The target is an effective electron mass of 0.98 mₑ, within 0.03 mₑ. There are 9 crystals of space group Cm to choose from. Candidates are calculated one by one, using LDA in CP2K. The geometries were not relaxed in this step. They had been relaxed with r2SCAN before. We start from known values. Earlier calculations give the band gap of all candidates, listed here.

```
candidate	band gap (eV)
K2Na2H4SeS3	2.497
LaY2Sc3O9	3.174
Mg4ZnCdO6	1.728
ScGaO3	2.737
Y2Sc3Al3N8	0.799
Zn5CdO6	0.354
LaSc3Bi2O9	2.145
MgZnGe2O4	1.151
Al6Sb3As2P	0.566
```

The choice is guided by earlier results. In crystals of space group Cm, the band gap and the effective electron mass mostly rise together. A larger band gap points to a larger effective electron mass.

The search begins with K2Na2H4SeS3. The effective electron mass is 0.31 mₑ. This lies below the target. A larger band gap should help. LaY2Sc3O9 is taken next, with a band gap of 3.174 eV. The result is 1.00 mₑ. The search ends here. This crystal is the one sought.